At which strain along [0001] under uniaxial stress does the minimum direct gap of ZnO (wurtzite) reach 0.714 eV, within 0.006 eV? Calculations with PBEsol in GPAW answer this. Runs are possible only at -1.5, 0, +1.5 and +3 %.

Run 1 at 0 %: 0.694 eV. The result lies below the target, and a single run gives no direction. The run at −1.5 % gives 0.725 eV. No setting meets the tolerance. −1.5 % and 0 % are neighbours whose results bracket 0.714 eV, and the closer of the two is −1.5 % at 0.725 eV. Linear interpolation places the target near −1.0 %.